**Adjusting the share of Se replaced by S to reach a target mean nearest-neighbour distance in GeSnSe4 (single layer)**

I looked for the share of Se replaced by S at which GeSnSe4 (single layer) has a mean nearest-neighbour distance of 2.635 Å, allowing 0.008 Å either way, using PET-OMat-S in UPET 0.3.1. Runs are possible only at the following settings: 0, 25, 62.5, 87.5 and 100 %.

I began at 87.5 %, which gave 2.485 Å. The result is too low, but a single run cannot indicate the direction. A second run at 62.5 % gave 2.513 Å. Since the last step helped but did not go far enough, I continued to 25 %, which gave 2.572 Å. This was a step in the right direction but not a sufficient one, so I went on to 0 %. It gave 2.633 Å. As this is within the tolerance, no further runs were needed. The search took four runs in total.